**Selecting from crystals that contain cadmium by longitudinal speed of sound**

Which of 11 crystals that contain cadmium has a longitudinal speed of sound of 6.492 km/s, to within 0.100 km/s? To answer this, the longitudinal speed of sound is calculated for one candidate at a time, with r2SCAN in VASP 6.6.1.

The mean atomic mass of each candidate is known already. The values are these:

| candidate | mean atomic mass (u) |
|---|---|
| CdSiAsP (I2_12_12_1) | 61.6 |
| CdGeAs2 (I-42d) | 83.7 |
| ScCdPS (R3m) | 55.1 |
| MgCdO2 (P4/mmm) | 42.2 |
| MgCdO2 (P3m1) | 42.2 |
| CdSiO3 (R-3c) | 37.7 |
| Cd6TeS5 (P31m) | 80.2 |
| Cd2TeSe (P3m1) | 107.8 |
| CdSnAs2 (I-42d) | 95.2 |
| In2CdS4 (I-4) | 67.2 |
| Cd4TeSeS2 (Pm) | 90.0 |

Since earlier results for crystals that contain cadmium show the longitudinal speed of sound mostly to be lower when the mean atomic mass is higher, the candidates are chosen with this in mind.

The first candidate is CdSiO3, whose longitudinal speed of sound comes out as 7.958 km/s. The result is above the target. We therefore move to a higher mean atomic mass and take CdSiAsP (61.6 u), which gives 5.293 km/s. Assuming a straight line through the last two results gives an estimated mean atomic mass of 50.8 u. Of the candidates still open, ScCdPS, with 55.1 u, is closest. It gives 4.793 km/s. With ScCdPS the value moved in the wrong direction, which shows that mean atomic mass does not decide everything. The search continues. As the result lies below the target, the next choice is MgCdO2 (P4/mmm), with a lower mean atomic mass of 42.2 u. It gives 6.533 km/s. That matches the target, 6.492 km/s, and the search ends here.